We set out to find which of 11 antimony-doped crystals has a substitution energy of 1.528 eV, within 0.100 eV, calculating the substitution energy with MACE-MPA-0 in MACE for one candidate at a time.

The table below lists the distance to the site's neighbours of the candidates, taken from calculations carried out earlier.

\begin{tabular}{lrrr}
\hline
candidate & crystal structure & defect & mean distance to neighbours (Å) \\
\hline
Ru4Si3Ge & R3 & Sb-doped, cell of 32 atoms & 2.82 \\
NaSn5 & P-42\_1m & Sb-doped, cell of 24 atoms & 3.43 \\
Be3CdSe3S & R3m & Sb-doped, cell of 32 atoms & 2.41 \\
HfNbO4 & P-4m2 & Sb-doped, cell of 24 atoms & 2.41 \\
La3AlC & Pm-3m & Sb-doped, cell of 40 atoms & 3.69 \\
Si4GeC3 & Amm2 & Sb-doped, cell of 32 atoms & 2.45 \\
SiGe2C & P3m1 & Sb-doped, cell of 36 atoms & 2.18 \\
Si11Sn & P3m1 & Sb-doped, cell of 48 atoms & 2.59 \\
MgZn2O3 & P-3m1 & Sb-doped, +3\% biaxial strain in the (0001) plane, cell of 24 atoms & 2.29 \\
MgHgTeSe & R3m & Sb-doped, cell of 28 atoms & 2.80 \\
Si4Ge & R-3m & Sb-doped, cell of 40 atoms & 2.58 \\
\hline
\end{tabular}

Since earlier work on antimony-doped crystals found that a larger distance to the site's neighbours usually accompanies a lower substitution energy, the candidates were chosen with this in mind.

1. A first calculation, for Sb-doped Si4Ge, yielded a substitution energy of 0.620 eV.
2. As that fell short of the target, Sb-doped Be3CdSe3S followed, a crystal with a smaller distance to the site's neighbours (2.41 Å), and it gave 2.796 eV.
3. A straight line through the last two results puts the target at a distance to the site's neighbours of about 2.51 Å. Of the remaining candidates, Sb-doped Si4GeC3 comes nearest with 2.45 Å, and it gave 1.587 eV.

With this result the sought crystal had been found, and no further candidates were examined.